Starting from 13 crystals that contain niobium, candidates were calculated one by one with SevenNet-l3i5 in SevenNet to find one with a Debye temperature of 609.61 K, within 20.00 K. The volume per atom of each candidate was known from earlier calculations and is listed below.

\begin{tabular}{lrr}
\hline
candidate & structure & volume per atom (Å³) \\
\hline
NbSi7C8 & R3m & 10.9 \\
GdNbS4 & C2/c & 22.4 \\
Hf2TaNb2C5 & R3m & 11.8 \\
Sc2TaNbRu4 & P4/mmm & 16.2 \\
NbSbO5 & Cc & 12.3 \\
SrNb2C2 & P2/m & 17.9 \\
NbIr2RuO8 & Imm2 & 11.3 \\
TaNbNi6 & Pmm2 & 12.4 \\
Na2TaNbO6 & P4/mmm & 12.8 \\
ScNbPb2O6 & Amm2 & 14.4 \\
Ba2CeNbO6 & P4/mmm & 16.3 \\
Nb3VCN3 & P3m1 & 10.7 \\
Hf3Nb3Al6C10 & P-3m1 & 11.7 \\
\hline
\end{tabular}

Among crystals that contain niobium, a larger volume per atom mostly went with a lower Debye temperature in earlier results, and the search made use of this.

The first calculation, for NbSbO5, gave a Debye temperature of 492.56 K. Since the value was too low, NbSi7C8 was calculated next, as its volume per atom of 10.9 Å³ was smaller. The result was 791.14 K. A straight line through the last two results put the target at a volume per atom of about 11.8 Å³. Of the crystals left, Hf2TaNb2C5 came nearest (11.8 Å³), and it gave 561.54 K. The straight line through the two latest results met the target at a volume per atom of about 11.6 Å³, and Hf3Nb3Al6C10, at 11.7 Å³, was the nearest candidate left. It gave 591.42 K. The value was within the tolerance, so this crystal was taken as the result of the search.